The question is at which biaxial strain in the (0001) plane the strain normal to the plane of Ga5In3Te3Se5 (P3m1) reaches 1.0 %, within 0.2 %. I answered it with calculations using PET-OMat-S+D3(BJ) in UPET 0.3.1. Keep in mind that calculations could only be done for -3, -1.5, +1.5 and +3 %.

At +1.5 %, the first calculation comes out at −1.1 %.

So far the result is too low, and a crystal that is stretched in a plane usually gets thinner across it. That points to −3 %, and running it gave 2.1 %.

Based on a straight line through the previous two runs, about −1.5 % should do it. Running at −1.5 %, the nearest option, gives 1.1 %.

With that, the target is met within tolerance and no further runs are needed.